Crystals that contain zinc screened for a target volume per atom

The task is to find, among 12 crystals that contain zinc, a crystal with a volume per atom of 31.758 Å³, within 0.900 Å³. Candidates are calculated one after another with rev-vdW-DF2 in VASP.

Each candidate's mean atomic mass is available beforehand and is shown in the table.

| candidate | mean atomic mass (u) |
|---|---|
| ZnAl2GeO6 (P-6m2) | 29 |
| ZnGa2S4 (I-4) | 48 |
| ZnPbS2 (P4mm) | 84 |
| Zn2GeTe3 (P3m1) | 98 |
| Zn2PbTe3 (P3m1) | 120 |
| Li2MgZnF6 (P4/mmm) | 22 |
| Zn2SnTe3 (P3m1) | 105 |
| ZnO (P4/nmm) | 41 |
| Zn3SnS4 (Pm) | 55 |
| ZnCdPb2O4 (P4mm) | 82 |
| Zn3Hg2Te5 (I-4m2) | 124 |
| ZnCu2WO4 (P4/mmm) | 55 |

The choice is guided by earlier results for crystals that contain zinc, which show that those with a higher mean atomic mass mostly have a larger volume per atom.

The search opens with Zn3SnS4. Its volume per atom is 24.114 Å³. Since the value lies below the target, ZnCdPb2O4 follows, with its higher mean atomic mass of 82 u. It yields 16.482 Å³. Against expectation, the result for ZnCdPb2O4 is further from the target than before. Other factors besides the mean atomic mass must play a role. We continue. Since the value lies below the target, Zn2PbTe3 follows, with its higher mean atomic mass of 120 u. It yields 33.939 Å³. The value is above the target, which points to a lower mean atomic mass. Accordingly, Zn2SnTe3 (mean atomic mass 105 u) is calculated and gives 33.534 Å³. Since the value lies above the target, Zn2GeTe3 follows, with its lower mean atomic mass of 98 u. It yields 31.686 Å³. This crystal is therefore the one that was sought, and the search ends here.